Which of the crystals that contain magnesium has the wanted formation energy

The task is to find which of 13 crystals that contain magnesium has a formation energy of -1.4704 eV/atom, to within 0.0700 eV/atom. We work through the candidates one by one. The calculations use PBE in VASP. The table below lists the mean nearest-neighbour distance of each candidate. These values come from earlier calculations.

\begin{tabular}{lr}
\hline
candidate & mean nearest-neighbour distance (Å) \\
\hline
Mg3Se2S (I-4m2) & 2.54 \\
Mg6SeS5 (P3m1) & 2.47 \\
LiMg2 (R32) & 3.10 \\
Mg3Cd3Sn2O8 (Pmm2) & 2.19 \\
NaMgVO4 (Cmcm) & 1.84 \\
MgV2SnO8 (Amm2) & 1.86 \\
Mg3HgGe2Se8 (C2) & 2.47 \\
MgSn2O5 (Cmcm) & 2.04 \\
Ba3Mg2Zr3Sb10 (Amm2) & 3.01 \\
MgCoPCl (I-4m2) & 2.40 \\
Mg5Te3Se2 (C2/m) & 2.80 \\
Mg3Zn2O5 (C2/m) & 2.13 \\
MgCu2SeS2 (P3m1) & 2.34 \\
\hline
\end{tabular}

Among crystals that contain magnesium, a larger mean nearest-neighbour distance mostly goes with a higher formation energy. This is known from earlier results. It guided my choice.

For Mg3Se2S, the first candidate, we get -1.3029 eV/atom. The value is too high, so the next crystal needs a smaller mean nearest-neighbour distance. We try Mg6SeS5 (2.47 Å) and get -1.3877 eV/atom. Since the result is too high, we look for a smaller mean nearest-neighbour distance. MgCoPCl has 2.40 Å. Its result is -0.4029 eV/atom. The result for MgCoPCl moved away from the target. This goes against the rule of thumb. So mean nearest-neighbour distance is not all that counts. We continue the search. Since the result is too high, we look for a smaller mean nearest-neighbour distance. MgV2SnO8 has 1.86 Å. Its result is -1.9750 eV/atom. A straight line through the last two results puts the target at a mean nearest-neighbour distance of about 2.03 Å. Of the crystals left, MgSn2O5 comes closest, at 2.04 Å. It gives -1.8941 eV/atom. Since the result is too low, we look for a larger mean nearest-neighbour distance. Mg3Cd3Sn2O8 has 2.19 Å. Its result is -1.5047 eV/atom. This result is within the tolerance, so the search is over. This is the crystal we wanted.